The question was which of 11 crystals that contain molybdenum had a formation energy of −2.5729 eV/atom, within 0.1000 eV/atom. The formation energy was calculated with HSE06 in VASP, one candidate at a time. Earlier calculations had already given the mean nearest-neighbour distance for every candidate. These values are collected below.

| candidate | mean nearest-neighbour distance (Å) |
|---|---|
| Ag2MoO4 (spinel) | 1.9775 |
| Co2RuMo (P4/mmm) | 2.5486 |
| Ag4WMoO8 (F-43m) | 1.9853 |
| W3MoO12 (I4mm) | 1.8052 |
| Ta3MoC4 (Pm-3m) | 2.2100 |
| Li2MoO4 (spinel) | 1.8720 |
| BaMoO4 (I4_1/a) | 1.9282 |
| K2MoO4 (spinel) | 2.0455 |
| Nb2MoO8 (Cmm2) | 1.8261 |
| Ga6Mo (Fm-3m) | 2.7563 |
| Au2MoO4 (spinel) | 1.9876 |

In choosing among the candidates, use was made of earlier results for crystals that contain molybdenum: those with a larger mean nearest-neighbour distance had mostly shown a higher formation energy.

For K2MoO4, the first candidate, the formation energy was −2.1087 eV/atom. This was too high, so a crystal with a smaller mean nearest-neighbour distance was taken next: BaMoO4, whose mean nearest-neighbour distance was 1.9282 Å. It gave −2.6247 eV/atom. With this, the crystal in question had been found, and the search concluded.